This search seeks the number of layers for which Ga2TeSe (R3m) has a band gap of 0.87 eV, with a tolerance of 0.05 eV. Each run is an HSE06@PBE calculation performed in GPAW. The crystal structures used in these calculations had previously been relaxed with PBE+D3(BJ). Within this study, a crystal can be evaluated at 1, 2, 3 and 4 layers only.

At 2 layers, the initial calculation yields 1.58 eV. The result lies above the target. To establish which way to proceed, the calculation is repeated at 3 layers, with the result 1.15 eV. The last step brought the value closer but fell short, so the setting is advanced to 4 layers. The result is 0.86 eV. This agrees with the target of 0.87 eV within the tolerance, and the search ends after three runs.